### Matching a set band gap within crystals that contain arsenic

Which of 8 crystals that contain arsenic has a band gap of 0.596 eV, within 0.040 eV? The band gap is calculated for one candidate at a time with PBEsol in VASP.

The following table gives the known mean atomic mass of every candidate.

```
candidate,structure,mean atomic mass (u)
Li2MgZnAs2,P-4m2,42.2
Sc2AsN,Cm,44.7
Sr3BiAs,Pm-3m,109.4
Al2Ga2B3As7,I-4m2,53.6
Y2GaBAs4,Pm,69.8
Al5In2Sb6As,Cm,83.6
Co8Sb3As,P4mm,76.0
As4SeS,Pc,68.5
```

For crystals that contain arsenic, previous results link a higher mean atomic mass to a smaller band gap in most cases, which informs the next choice. Run 1 is Y2GaBAs4. Its band gap is 0.000 eV. Since the value is below the target, a candidate with a lower mean atomic mass follows: Li2MgZnAs2, at 42.2 u. Result: 1.013 eV. Joining the last two results by a straight line, the target corresponds to a mean atomic mass near 53.6 u. Next is Al2Ga2B3As7, at 53.6 u, giving 0.556 eV. This is the crystal sought, and the search ends.